At which share of Zr replaced by Al does the lattice parameter c of ZrHf (WC type) reach 4.83 Å, within 0.01 Å? To answer this, calculations with PBEsol in VASP are run at several settings. In answering it, we can draw only on calculations at 0, 25, 50, 75 and 100 %, the settings at which runs are possible.

The search opens with a run at 50 %, and the result is 4.96 Å. So far the value is above the target. To learn which way to go, we make a second run at 0 %, and it returns 5.06 Å. That step was in the wrong direction, and a run on the other side, at 75 %, yields 4.89 Å. Moving further in the same direction, to 100 %, follows from the last step having come up short. The result there is 4.83 Å. This lies within the tolerance of the target, so the search ends here.